### Selection among films with (110) faces by electron affinity

Among 12 films with (110) faces, a crystal is sought whose electron affinity is 0.832 eV ± 0.100 eV. Candidates are calculated one by one with PBE in SIESTA. The band gap of each candidate is known from earlier calculations and is listed below.

```
candidate	crystal structure	film	band gap (eV)
HfSiO4(110)	F-43m	5.8 Å	4.64
Cs2SiF6(110)	Fm-3m	9.4 Å	6.81
BeSiN2(110)	I-42d	8.6 Å	2.57
InP(110)	zinc blende	10.5 Å	1.13
AlN(110)	rock salt	7.2 Å	0.69
SiSn(110)	zinc blende	8.5 Å, H-capped	1.20
Pb2TeS(110)	P4/mmm	12.6 Å	0.71
BaWO4(110)	I4_1/amd	11.3 Å	4.19
Na2HgO2(110)	I4/mmm	9.8 Å	1.74
K4Na2Te3(110)	–	8 Å, K at the surface	2.13
InSb(110)	zinc blende	18.8 Å	0.29
ZnS(110)	zinc blende	15.4 Å	2.41
```

Earlier results for films with (110) faces show that those with a larger band gap mostly have a smaller electron affinity. This guides the choice of the next candidate.

1. Calculation begins with BeSiN2(110), which gives 3.653 eV.
2. Too high. Next: Cs2SiF6(110), with a larger band gap (6.81 eV). Result: 0.796 eV.

Cs2SiF6(110) meets the target with 0.796 eV.